Using MACE and MACE-MPA-0, we search for the biaxial strain in the (001) plane at which NdGaO3 (Pnma) reaches a density of 7.107 g/cm³ within 0.010 g/cm³. Calculations are available only at the following settings: 0, +1, +2 and +3 %.

Starting at 0 %, the calculation yields 7.272 g/cm³. So far the result is too high. We know that stretching a crystal usually lowers its density. Following that, the next run uses +1 % and yields 7.191 g/cm³.

Fitting a straight line to the last two results puts the target at roughly +2.0 %. Running at +2 %, the nearest setting, gives 7.111 g/cm³. We have reached the target of 7.107 g/cm³ within the tolerance, so we stop.